The question addressed was at what pressure the lattice parameter a of Al3GaB2N6 (P3m1) would be 2.9052 Å, with a tolerance of 0.0020 Å. It was answered by a series of LDA calculations in VASP 6.6.1. The calculations were restricted to 0, 4, 8 and 12 GPa, and no other settings were available.

The initial setting was 0 GPa, for which 2.9383 Å was obtained. The current value was too high, and because pressure usually shortens the lattice parameters, the search turned to the side this implied. At 8 GPa the result was 2.9042 Å.

The value was within the tolerance, so the search concluded after two runs. Interpolation between the runs indicated that exactly 2.9052 Å would be reached at about 7.77 GPa.